We want the strain normal to the plane of ZrTi2Pb3O9 (Pmm2) to equal 1.4 %, within 0.2 %. The setting we vary is the biaxial strain in the (100) plane. Each run is a PET-MAD-S 1.6 calculation in UPET. Keep in mind that only a few settings are available. They are -2, -1, +1 and +2 %.

Let us start with −1 %. The result is 0.8 %. The current value is too low. Here the physics helps, since a crystal that is stretched in a plane usually gets thinner across it. The next setting is therefore −2 %. It gives 1.5 %. We have hit the target within the tolerance. The search is over. We can also estimate the exact setting. Interpolating between the runs, exactly 1.4 % is reached at about −1.86 %.